Using PBEsol in Quantum ESPRESSO, we look for the pressure that brings the transverse speed of sound of ZnO (rock salt) to 3.374 km/s, within 0.010 km/s. Keep in mind, though, that runs are possible at 0, 3, 6 and 12 GPa and nowhere in between.

We start at 0 GPa, which gives 3.163 km/s. An extreme setting was tried first, and its value is too low. The search therefore moves to the remaining side, starting with 3 GPa, which yields 3.231 km/s. From the last two runs, a straight line suggests about 9.3 GPa. So 12 GPa is next, being the nearest we have, and it comes out at 3.381 km/s. That is within the tolerance of the target, so the search stops here.